**Target lattice parameter c of Ni3AgSn2Sb (Cm) and the corresponding pressure**

This memo sets out a search for the pressure giving Ni3AgSn2Sb (Cm) a lattice parameter c of 4.947 Å within 0.006 Å, using PBEsol calculations in VASP. Calculations can only be run at the following settings: 0, 4, 8, 12 and 16 GPa.

The first run, at 0 GPa, gives 5.016 Å. With the current result too high, the search moves to 8 GPa, because pressure usually shortens the lattice parameters. The new value is 4.946 Å. This is within tolerance of the target, so the search ends after two runs.